**Search among crystals of space group R3m that contain selenium for a given density of states near the Fermi level**

Problem: which of 8 crystals of space group R3m that contain selenium has a density of states near the Fermi level of 0.448 states/eV per atom, within 0.020 states/eV per atom? The density of states near the Fermi level is calculated with PBE in FLEUR MaX-R8.1, one candidate at a time. The geometries come from an earlier relaxation with PBEsol. The candidates, with their known mean atomic mass:

| candidate | mean atomic mass (u) |
|---|---|
| HgPbTeSe | 153.59 |
| ZrAgTeSe | 101.42 |
| AuBiTeSe | 153.13 |
| CrAgTeSe | 91.61 |
| AuBiSeS | 129.25 |
| KTiSe2 | 61.23 |
| AuBiSeO | 125.23 |
| KVSe2 | 62.00 |

Among crystals of space group R3m that contain selenium, a higher mean atomic mass has mostly gone with a lower density of states near the Fermi level in earlier results. The search uses this as a guide. The first candidate is HgPbTeSe. Its density of states near the Fermi level comes out at 0.259 states/eV per atom. Too low, so a lower mean atomic mass is chosen: AuBiSeS, at 129.25 u. Result: 0.196 states/eV per atom. The rule of thumb fails for AuBiSeS, whose result moved away from the target. So the mean atomic mass is not sufficient as a guide, and the search proceeds. To raise the result, CrAgTeSe is taken next, with a lower mean atomic mass of 91.61 u. It gives 0.437 states/eV per atom. The result is within the tolerance, so this is the crystal that was looked for.